### Finding a crystal with a target effective electron mass among crystals of space group P3m1 that contain nitrogen

Candidate by candidate, PBE calculations in the unnamed code test 11 crystals of space group P3m1 that contain nitrogen for an effective electron mass within 0.01 mₑ of 0.10 mₑ.

Each candidate's minimum direct gap comes from earlier calculations and appears in the table below.

\begin{tabular}{lr}
\hline
candidate & minimum direct gap (eV) \\
\hline
AlGa3In2N6 & 0.49 \\
YScAlN3 & 1.53 \\
Al3Ga2BN6 & 2.82 \\
AlBPN & 1.29 \\
Sc3Ga5N8 & 1.93 \\
YAlGaN3 & 1.59 \\
Al3InN4 & 1.35 \\
Ga5In3N8 & 0.31 \\
ScInN2 & 1.39 \\
B2PN & 0.91 \\
Ga3InN4 & 0.59 \\
\hline
\end{tabular}

The search draws on a trend in earlier results for crystals of space group P3m1 that contain nitrogen. Those with a larger minimum direct gap mostly show a larger effective electron mass. For AlBPN, the first candidate, the calculation returns 0.27 mₑ. That is too high, so we pick a crystal with a smaller minimum direct gap: Ga5In3N8, with 0.31 eV. It gives 0.06 mₑ. A linear estimate places the target at a minimum direct gap of about 0.50 eV. The candidate nearest to that is AlGa3In2N6, at 0.49 eV, and it gives 0.10 mₑ. That matches the target of 0.10 mₑ, and the search ends after three runs.